**The lattice parameter c of Ni4Ir5 (I4/mmm) as a function of share of Ir replaced by Fe**

To establish the share of Ir replaced by Fe that gives Ni4Ir5 (I4/mmm) a lattice parameter c of 3.6764 Å, within 0.0070 Å, a series of r2SCAN calculations is run in VASP. Calculations are available only at 0, 40, 60, 80 and 100 %.

At 80 %, the starting point, the calculation gives 3.5236 Å.

This is below the target. As a single run does not show which direction to take, a second run is made at 60 %. It gives 3.6562 Å.

The target has not yet been reached, although the last step went the right way. The next calculation is carried out beyond the previous setting, at 40 %, giving 3.6741 Å.

The result meets the target of 3.6764 Å within the tolerance, so the search stops after three runs.